At which thickness of a film with (11-20) faces does the minimum direct gap of Mg3TeSeS (P3m1) come to 2.14 eV, within 0.05 eV? This was determined from PBEsol calculations in VASP 6.6.1. Only the settings 4.2, 6.4, 8.5 and 10.6 Å are accessible in the present set of runs.

A first calculation at 6.4 Å results in 2.37 eV.

Being too high, the result alone does not indicate the way to go, so we tried 10.6 Å next and obtained 2.12 eV.

The result agrees with the target of 2.14 eV within the tolerance, so the search stopped here.